Screening of films that contain nickel for a specified maximum atomic spin moment

The question is which of 10 films that contain nickel has a maximum atomic spin moment of 2.91 μB, within 0.08 μB. The maximum atomic spin moment is calculated with BLYP in SIESTA, one candidate at a time. The atomic positions and cell shapes had been optimized beforehand with PBE. Earlier calculations give the density of states near the Fermi level for each candidate, as shown below.

| candidate | crystal structure | film | DOS within 0.2 eV of the Fermi level (states/eV per atom) |
|---|---|---|---|
| FeNi3(111) | Cu3Au type | 6.1 Å | 0.913 |
| FeCo2Ni2Ru(001) | – | 12 Å, Ru at the surface | 1.285 |
| Ni2CuPt(100) | – | 9 Å, Cu at the surface | 1.308 |
| FeCo2Ni2Pd(001) | – | 12 Å, Pd at the surface | 1.046 |
| FeCoNi(001) | – | 12 Å, Fe at the surface | 0.913 |
| Ni2PtRu(100) | – | 9 Å, Ru at the surface | 1.695 |
| Ni2PdPt(100) | – | 9 Å, Pd at the surface | 1.531 |
| FeCo2Ni2Mo(001) | – | 12 Å, Mo at the surface | 1.191 |
| Ni2Pd(100) | Immm | 4.0 Å | 1.676 |
| NiPt(100) | – | 9 Å, Pt at the surface | 1.633 |

The choice was guided by earlier results for films that contain nickel, in which a higher density of states near the Fermi level usually accompanied a smaller maximum atomic spin moment.

The initial candidate, FeCo2Ni2Pd(001), has a calculated maximum atomic spin moment of 2.76 μB. Too low a value calls for a lower density of states near the Fermi level, so FeNi3(111), with 0.913 states/eV per atom, follows and gives 2.96 μB. This crystal is therefore the one that was sought, and the search ended there.